Our question is at what biaxial strain in the (001) plane the mean nearest-neighbour distance of ZrNi2PdSi4 (Pm) reaches 2.3662 Å, allowing a tolerance of 0.0010 Å. To answer it, we run calculations with PBEsol in VASP 6.6.1. Only 0, +1.5, +3 and +4.5 % are available as settings for the runs, and any answer must be chosen from among them.

At +3 %, the starting point of the search, the result is 2.3777 Å. Since the result so far is too high and since stretching a crystal usually moves its atoms apart, the sensible next step is +1.5 %. Running it gives 2.3710 Å. From a linear estimate based on the latest two runs, the target should be reached at about +0.4 %. We choose 0 % as the nearest setting and obtain 2.3655 Å. That result is close enough to the target, 2.3662 Å, and the search ends after three runs.